Pressure needed for a given density in Mo (bcc)

Which pressure gives Mo (bcc) a density of 10.599 g/cm³, within 0.010 g/cm³? Runs with PBEsol in VASP settle it. Runs are possible only at the following settings: 0, 2, 4, 6 and 8 GPa.

A run at 0 GPa yields 10.386 g/cm³. The value so far is too low. Since pressure raises the density, the next setting is 4 GPa. It gives 10.532 g/cm³. A straight line through the two latest runs points to about 5.8 GPa. The run at 6 GPa, closest to it, gives 10.602 g/cm³. That result is close enough to 10.599 g/cm³. The search stops after three runs.